# Finding a crystal with a chosen maximum zone-centre phonon frequency without LO shift among crystals of space group P4/mmm that contain bismuth

The aim is to find which of 17 crystals of space group P4/mmm that contain bismuth has a maximum zone-centre phonon frequency without LO shift of 347.5 cm⁻¹, to within 30.0 cm⁻¹. The maximum zone-centre phonon frequency without LO shift is calculated with PET-OMat-S in UPET, one candidate at a time. Known values of mean atomic mass for the candidates are as follows.

| candidate | mean atomic mass (u) |
|---|---|
| K2NbBiO6 | 47.61 |
| SnPbBi2O6 | 83.99 |
| La2TiBiO6 | 63.07 |
| Ba2VBiO6 | 63.06 |
| K2TaBiO6 | 56.41 |
| AlFeBi2O6 | 59.68 |
| LiPd2Bi | 107.19 |
| LiGe2BiO6 | 45.72 |
| Al2FeBi3O9 | 58.72 |
| CuPbBi2 | 172.18 |
| BiSb | 165.37 |
| K3Bi2SbO9 | 53.40 |
| LaBi2ClO4 | 82.04 |
| LiCo4Bi2P | 86.45 |
| NaBiSe2 | 97.48 |
| Mg4PbBi2P2 | 87.15 |
| NaBiS2 | 74.02 |

Earlier results for crystals of space group P4/mmm that contain bismuth show that those with a higher mean atomic mass mostly have a lower maximum zone-centre phonon frequency without LO shift. This trend, which holds for crystals of space group P4/mmm that contain bismuth, guides the choice of candidates.

For LaBi2ClO4, the first candidate, the maximum zone-centre phonon frequency without LO shift comes out at 518.3 cm⁻¹. Too high, so the search moves to a higher mean atomic mass. LiPd2Bi, at 107.19 u, yields 363.5 cm⁻¹. This crystal matches the target within the tolerance and is the one sought.